The volume per atom of AgSbSe2 (P4/mmm) was calculated with UPET 0.3.1 at the PET-OMat-S level for several values of the strain along [110] under uniaxial stress, until a value of 24.158 Å³ was reached within 0.010 Å³. Only the settings -0.75, 0, +0.75 and +1.5 % could be sampled in the calculations.

The search was started at 0 %, where 24.091 Å³ was found. The value obtained so far was too low. Since stretching a crystal usually gives it more volume, the search moved to +0.75 %, which gave 24.165 Å³. This result agrees with the target within the tolerance, so that no further runs were required.